This entry records a search for the strain along [100] under uniaxial stress that brings the volume per atom of Li5TaO5 (C2/m) to 10.06 Å³, with a tolerance of 0.01 Å³. Each run uses PBE in VASP. Runs can be carried out at -1.6, -0.8, 0, +0.8 and +1.6 %, and nowhere in between.

The initial calculation, at 0 %, returns 9.95 Å³. At this stage the result is too low. It is known that stretching a crystal usually gives it more volume, so the search moved to +0.8 %, which gave 10.00 Å³. The last two runs, joined by a straight line, reach the target at approximately +1.76 %. The next run is therefore at +1.6 %, which gives 10.06 Å³. As this is within the tolerance around the target, the search ends.